Choosing the strain along [0001] under uniaxial stress that gives Ge5Sn3 (P3m1) a wanted density

Using PBE in GPAW, we look for the strain along [0001] under uniaxial stress that brings the density of Ge5Sn3 (P3m1) to 5.31 g/cm³, within 0.01 g/cm³. Now, runs can be done at -3.6, -2.4, -1.2 and 0 %, but not at any other setting.

The first run is at 0 %, and it comes out at 5.26 g/cm³. What we have so far is too low. Physics helps here: stretching a crystal usually lowers its density. Following that, the next setting is -1.2 %, and it gives 5.30 g/cm³. That result is within the tolerance, and the search ends.